### Searching among crystals of space group P4/mmm that contain aluminium for a crystal with a chosen bulk modulus

Among 11 crystals of space group P4/mmm that contain aluminium, one with a bulk modulus of 164 GPa within 5 GPa is sought. The calculations use PBEsol in the unnamed plane-wave code, one candidate at a time.

From earlier calculations, mean nearest-neighbour distance is already known for each candidate:

```
candidate	mean nearest-neighbour distance (Å)
Zr3AlIn2	3.01
Al2CuRu3	2.56
NbAlMo2	2.70
TiAl5Cu	2.56
Al5FeCu4	2.52
TiAlC2	2.14
Al2CoW	2.51
ZnAl7	2.82
AlGa4Co5	2.45
ZrTaAl2	2.87
TiTa2Al	2.80
```

For crystals of space group P4/mmm that contain aluminium, earlier results indicate that bulk modulus mostly falls where mean nearest-neighbour distance is larger. The search uses this to pick candidates.

The search begins with TiAlC2, which gives 226 GPa. Since the result is above the target, AlGa4Co5 is chosen next for its larger mean nearest-neighbour distance of 2.45 Å. Its result is 200 GPa. Joining the last two results by a straight line gives a mean nearest-neighbour distance of about 2.88 Å. ZrTaAl2, with 2.87 Å, is nearest among those left and yields 136 GPa. From the last two results, a straight line points to a mean nearest-neighbour distance of about 2.69 Å. Closest to that is NbAlMo2, with 2.70 Å, which gives 204 GPa. Next, TiTa2Al is chosen, since its mean nearest-neighbour distance of 2.80 Å lies nearest to the 2.80 Å given by a straight line through the last two results. It gives 163 GPa. Being within the tolerance, this crystal concludes the search.